To find which of 12 crystals that contain germanium has a minimum direct gap of 1.977 eV within 0.060 eV, candidates are calculated singly with rev-vdW-DF2 in VASP.

The table lists the known mean atomic mass of every candidate.

| candidate | mean atomic mass (u) |
|---|---|
| Ge2Sn2TeS3 (Pm) | 76 |
| CdGe2SnO4 (Cm) | 55 |
| ZrGeO3 (I4/m) | 42 |
| AlGe2BiS5 (P3m1) | 60 |
| ScGeBiTe4 (R3m) | 120 |
| GeBiSbS4 (Cm) | 76 |
| MgGe2O3 (P4mm) | 36 |
| YbGePBr (R3m) | 89 |
| GePbI2Br2 (R-3m) | 116 |
| Ge3PbTe4 (Pm) | 117 |
| Ge2P2Te5 (P-3m1) | 94 |
| ZnGeSn2O4 (P4mm) | 55 |

Among crystals that contain germanium, a higher mean atomic mass has mostly gone with a smaller minimum direct gap in earlier results. The search uses this to pick the next candidate.

First, ZnGeSn2O4 is calculated: 1.738 eV. Too low, so the search moves to a lower mean atomic mass. ZrGeO3, with 42 u, gives 1.955 eV. The crystal matches the target of 1.977 eV. The search ends after two runs.